**A target minimum direct gap among crystals that contain scandium**

Which of 10 crystals that contain scandium has a minimum direct gap of 1.301 eV, within 0.100 eV? To find out, we run MS2 calculations in VASP, one candidate per run. From earlier calculations we already know the formation energy of each candidate:

| candidate | structure | formation energy (eV/atom) |
|---|---|---|
| ScNbPb2O6 | Pmm2 | −2.3802 |
| LaScO3 | R-3c | −3.7199 |
| ScGaN2 | Pmmn | −1.0577 |
| Sc3AlInN5 | Cm | −1.3879 |
| YScAlN3 | C2/m | −1.5238 |
| ScInN2 | R3m | −0.8095 |
| YSc3AlN5 | Cm | −1.7520 |
| ScNbO4 | P-4m2 | −3.0415 |
| YScO3 | P3m1 | −3.6633 |
| Sc3AlGaN5 | Cm | −1.4611 |

We can lean on earlier results here. For crystals that contain scandium, a higher formation energy mostly comes with a smaller minimum direct gap.

1. We start with ScNbPb2O6, whose minimum direct gap comes out as 2.334 eV.
2. The result exceeds the target, and the search turns to a higher formation energy. The choice is Sc3AlGaN5, at −1.4611 eV/atom, which yields 1.793 eV.
3. The value is too high. A crystal with a higher formation energy is taken next, ScInN2 (−0.8095 eV/atom), and gives 1.261 eV.

Here we have it: this crystal is the one we wanted.